**Finding the strain along [0001] under uniaxial stress that gives In6WO12 (R-3) a chosen minimum direct gap**

The aim is to find the strain along [0001] under uniaxial stress at which the minimum direct gap of In6WO12 (R-3) reaches 1.987 eV, within 0.006 eV. Calculations with TPSS in VASP answer this. The calculations are available only at the following settings: 0, +1.2, +2.4 and +3.6 %.

The search begins at 0 %, which gives 2.118 eV. The first run was made at an extreme setting. Its result was too high. This left only the settings on one side as candidates. The next choice was +1.2 %, which gave 2.074 eV. A linear estimate puts the target at roughly +3.6 %. The nearest setting, +3.6 %, gives 1.990 eV. The result meets the target of 1.987 eV within the tolerance. No further run is needed, and the search ends after three runs.